Which of 14 crystals that contain silicon has a band gap of 4.53 eV, within 0.20 eV? Calculations with PBE+D3(BJ) in Quantum ESPRESSO, one candidate at a time, can find out. The atoms sit where a prior relaxation with PBEsol placed them. The mean atomic mass of every candidate is already known and is listed below.

| candidate | structure | mean atomic mass (u) |
|---|---|---|
| SiGe2As4CO2 | P1 | 51.70 |
| Si3Ge3N8 | P-6 | 29.59 |
| SiC | zinc blende | 20.05 |
| SiO2 | rutile | 20.03 |
| Si6GeSnO16 | C2 | 25.66 |
| MgSiO3 | C2/m | 20.08 |
| InSi | rock salt | 71.45 |
| SiS2 | P3_221 | 30.74 |
| Si3N4 | P6_3/m | 20.04 |
| SiO2 | P6_222 | 20.03 |
| InSi | wurtzite | 71.45 |
| SiC | R3m | 20.05 |
| Ge2SiN4 | I-42d | 32.77 |
| Si3GeO8 | Pmmm | 23.74 |

A useful pattern holds for crystals that contain silicon in earlier results: a higher mean atomic mass mostly comes with a smaller band gap. The first candidate is SiO2 (rutile), and its band gap comes out as 5.41 eV. Too high, then. Next is SiS2, whose mean atomic mass of 30.74 u is higher, and it yields 2.29 eV. The last two points suggest, along a straight line, a mean atomic mass near 23.05 u. Among those left, Si3GeO8 is closest at 23.74 u, and its result is 3.96 eV. By a linear estimate from the last two results, the target lies near a mean atomic mass of 21.35 u. The closest remaining candidate is MgSiO3, at 20.08 u, which yields 4.65 eV. That matches the target of 4.53 eV, so this crystal is the one sought.